Find the biaxial strain in the (001) plane that brings the volume per atom of GaN (zinc blende) to 11.455 Å³ within 0.010 Å³. Calculations use Tersoff in LAMMPS. Calculations can only be run at the following settings: -0.75, 0, +0.75 and +1.5 %.

At 0 % the result is 11.379 Å³. The current result is too low. Given that stretching a crystal usually gives it more volume, +1.5 % is the sensible next choice, and it yields 11.517 Å³. A linear estimate from the last two runs puts the target near +0.83 %. We take the closest setting, +0.75 %, and obtain 11.449 Å³. That is close enough to the target, so we stop here.